## Finding the strain along [0001] under uniaxial stress that gives GaInS2 (P-6m2) a target minimum direct gap

The aim is to find the strain along [0001] under uniaxial stress at which GaInS2 (P-6m2) has a minimum direct gap of 1.553 eV, to within 0.020 eV. Calculations use r2SCAN+D3(BJ) in GPAW 26.7.0. Structures were taken from an earlier relaxation with PBE+D3(BJ). The choice of setting is limited to -3, -1.5, 0, +1.5 and +3 %.

We start at +3 %. The result is 1.652 eV.

The first run was at an end of the available range, and the result came out too high. This leaves settings on one side only. The next choice is +1.5 %, which gives 1.560 eV.

This lies within the tolerance. The search stops here, after two runs.